The task is to determine the share of As replaced by P that brings the lattice parameter a of Al4SbAs3 (Amm2) to 4.038 Å, allowing a deviation of 0.006 Å. Each run is a PBE calculation in SIESTA. Consider only 0, 33.3, 66.7 and 100 %, since runs at any other setting are not possible here.

Start with 66.7 %. The result is 4.076 Å. The first value lies above the target. A second run at 0 % is needed to find the direction, and it yields 4.163 Å. Drawing a straight line through the last two results puts the target near 96 %. The closest setting available is 100 %. It gives 4.036 Å. The target is met at 100 %, where the calculation gives 4.036 Å. This required three runs.